We look for a formation energy of −0.53 eV/atom, within 0.08 eV/atom, among 15 crystals that contain zirconium. Each candidate gets its own r2SCAN+D3(BJ) calculation in the unnamed code. Below are the candidates with their mean nearest-neighbour distance, taken from earlier calculations.

```
candidate     structure  mean nearest-neighbour distance (Å)
ZrMoN2            P-3m1                                2.216
ZrHfSe6             P-1                                2.532
Zr2SiGe          Pmn2_1                                2.632
ZrHfTi2S8           P-1                                2.455
ZrHfTeS3             Cm                                2.598
Zr2TiSnN4Cl4       Fmm2                                2.199
ZrHfNbVO8           I-4                                1.951
ZrHf3Se12            Cm                                2.531
ZrGeO4             Cmmm                                1.931
ZrHf2TiN2          Amm2                                2.157
ZrSnSe4           P-3m1                                2.700
ZrSe2          I4_1/amd                                2.659
ZrTiSi3Ge            C2                                2.601
ZrHfGa2P4F2        Imm2                                2.322
Zr3Si            P4_2/n                                2.755
```

Among crystals that contain zirconium, those with a larger mean nearest-neighbour distance mostly have a higher formation energy. We use this trend to choose the next candidate.

For the first candidate, Zr2TiSnN4Cl4, the formation energy is −1.57 eV/atom.

Since the result is too low, the next choice is ZrTiSi3Ge, with a larger mean nearest-neighbour distance of 2.601 Å. The calculation gives −0.52 eV/atom.

This crystal meets the target. No further candidates are needed.